## NaBiO3 (R-3): pressure required for a given band gap

For NaBiO3 (R-3), the band gap is to be brought to 1.399 eV, within 0.009 eV, by choice of pressure. Each run is a calculation with SCAN in VASP 6.6.1. The crystal structures had been relaxed with PBE beforehand. The set of settings for which results can be obtained is limited to 0, 1.5, 3, 4.5 and 6 GPa.

A first calculation at 3 GPa returns 1.450 eV. This is too high. One run does not show which way to go, so a second run is made at 0 GPa. It gives 1.351 eV. A line through the last two points meets the target at about 1.5 GPa. The run at 1.5 GPa, the nearest setting, yields 1.404 eV. This meets the target 1.399 eV within the tolerance. The search ends, having taken three runs.